The task is to find a crystal among 10 crystals of space group C2/m that contain sulfur whose band gap is 1.8 eV. A deviation of 0.1 eV is allowed. We calculate one candidate after another with GLLB-SC in GPAW. Before these calculations, all structures were relaxed with r2SCAN. The mean atomic mass is already known for each candidate. The table lists it.

```
candidate     mean atomic mass (u)
Ge4Te2SeS                       82
Mg5ZnS6                         32
Mg3Zn2Pb3S8                     68
Pb4Te2SeS                      149
GaInS3                          56
Mg2ZnCdS4                       44
Mg3Zn2Cd3S8                     50
ZrHfSn2S8                       64
NaSbS2                          52
Mg2ZnCdSe2S2                    56
```

We know something about crystals of space group C2/m that contain sulfur from earlier results. When their mean atomic mass rises, their band gap mostly falls. So a candidate with a higher mean atomic mass likely has a smaller band gap. We start with Ge4Te2SeS. The result is 0.5 eV. The last result is too low. We therefore try Mg2ZnCdS4, whose mean atomic mass of 44 u is lower. This gives 2.7 eV. Too high. We move to a higher mean atomic mass and choose ZrHfSn2S8 (64 u). The result is 1.3 eV. This is too low. So we pick a crystal with a lower mean atomic mass: NaSbS2, with 52 u. It gives 1.0 eV. Against the rule of thumb, NaSbS2 moved the result away from the target. So the mean atomic mass does not explain everything. The search continues. We are below the target. Next is Mg3Zn2Cd3S8, with a lower mean atomic mass of 50 u. Its result is 1.8 eV. This crystal meets the tolerance. The search ends after five runs.